The question for this entry: at which biaxial strain in the (0001) plane does the density of InAlN2 (P3m1) reach 5.47 g/cm³, within 0.01 g/cm³? We answer it with r2SCAN+D3(BJ) calculations in the unnamed code. Calculations can be done at 0, +0.5, +1 and +1.5 %, and at no other setting.

Starting point: 0 %, which gives 5.51 g/cm³.

The value so far is too high. Since stretching a crystal usually lowers its density, the next setting to try is +0.5 %, which gives 5.47 g/cm³. This is close enough to the target of 5.47 g/cm³, and the search stops after two runs.